## Adjusting thickness of a film with (110) faces to reach a target mean nearest-neighbour distance for NiCu (P4/mmm)

Using LAMMPS 22 Jul 2025 with MEAM, we determined which thickness of a film with (110) faces brings the mean nearest-neighbour distance of NiCu (P4/mmm) to 2.4985 Å, allowing a deviation of 0.0030 Å. Runs are available at 3.5, 7, 10.5 and 14 Å and at no other settings.

The initial setting of 10.5 Å results in 2.4887 Å. The value falls short of the target. To establish the direction of change, we ran a second calculation at 14 Å, which yields 2.4965 Å. This meets the target within the tolerance, and the search is therefore complete.